The question addressed was at which biaxial strain in the (001) plane the mean nearest-neighbour distance of Pt2Si (I4/mmm) attains 2.4680 Å, within 0.0010 Å. It was answered by PET-MAD-S 1.6 calculations performed with UPET. Calculations can be performed only at the following settings: -3, -1.5, +1.5 and +3 %.

Initially, -1.5 % was used, and 2.4708 Å was obtained.
So far the result is too high. It is known that stretching a crystal usually moves its atoms apart. Accordingly, -3 % is chosen as the next setting, and 2.4683 Å is obtained.
This lies within the tolerance, and the search is ended.